Screening crystals that contain aluminium for a chosen band gap

Which of 11 crystals that contain aluminium has a band gap of 1.33 eV, within 0.03 eV? To answer this, we calculate the band gap of one candidate after another with revPBE+D3(BJ) in SIESTA. It should be mentioned that the crystal structures had been relaxed with PBEsol before these values were calculated. For all candidates, the mean atomic mass is known in advance. The values are as follows.

```
candidate,mean atomic mass (u)
AlAs (zinc blende),50.95
AlGa2AsP2 (Cm),50.55
AlB2N3 (P3m1),15.10
InAlN2 (R3m),42.45
Al4Sb3As (P-43m),68.52
Al3In2As5 (R3m),68.52
Al2SbAs (P-4m2),62.66
Al3In2As2P3 (R3m),55.34
GaAlSb2 (R3m),85.06
AlSb (zinc blende),74.37
GaAlAs2 (Cm),61.64
```

Since earlier results for crystals that contain aluminium show that a higher mean atomic mass mostly accompanies a smaller band gap, we let the mean atomic mass guide the choice. We begin with AlB2N3, for which the calculation gives 3.03 eV. The value lies above the target, which points to a crystal with a higher mean atomic mass. For Al2SbAs, with 62.66 u, the result is 0.83 eV. A linear estimate from the last two results places the target near a mean atomic mass of 51.85 u. The closest remaining candidate is AlAs, with 50.95 u. It yields 1.57 eV. Joining the last two results by a straight line, we expect the target at a mean atomic mass of roughly 54.75 u. Among the candidates left, Al3In2As2P3 (55.34 u) is nearest, and its result is 1.50 eV. As the result is too high, we proceed to GaAlAs2, whose mean atomic mass of 61.64 u is higher. The calculation gives 1.35 eV. This meets the requirement, and the search is complete after five runs.